**Screening of crystals that contain carbon with respect to minimum direct gap**

The aim was to find which of 12 crystals that contain carbon has a minimum direct gap of 6.084 eV to within 0.200 eV. Candidates were calculated one after another with SIESTA 5.4.2 at the PBEsol+D3 level. Values of the volume per atom are available from earlier calculations for all candidates and are collected in the following table.

| candidate | structure | volume per atom (Å³) |
|---|---|---|
| MgCO3 | R-3c | 9.23 |
| Si4GeC5 | R3m | 10.73 |
| Al2CS | P3m1 | 15.29 |
| SiC | P6_3mc | 10.42 |
| Ge2CO6 | C222 | 13.02 |
| CO2 | P6_222 | 8.12 |
| Si4SnC5 | I-4m2 | 11.41 |
| CO2 | P3_121 | 7.11 |
| SrCO3 | R-3c | 14.06 |
| Si2PbC3 | P3m1 | 12.80 |
| CaCO3 | R-3c | 12.00 |
| K2CaC2O6 | R-3m | 13.32 |

Earlier results for crystals that contain carbon show that those with a larger volume per atom mostly have a smaller minimum direct gap. This trend was used to guide the choice of candidates. The search was started with SrCO3, giving 4.936 eV. This result is too low, so a crystal with a smaller volume per atom was chosen next: Si2PbC3, whose volume per atom is 12.80 Å³. It gave 1.483 eV. The result for Si2PbC3 moved away from the target, contrary to the rule of thumb, which indicates that the volume per atom is not the only factor. The search was nevertheless continued. As the value was too low, CO2 (P3_121) was taken next because of its smaller volume per atom of 7.11 Å³. A value of 6.183 eV was obtained. Since this result lies within the tolerance, the search was concluded with this crystal.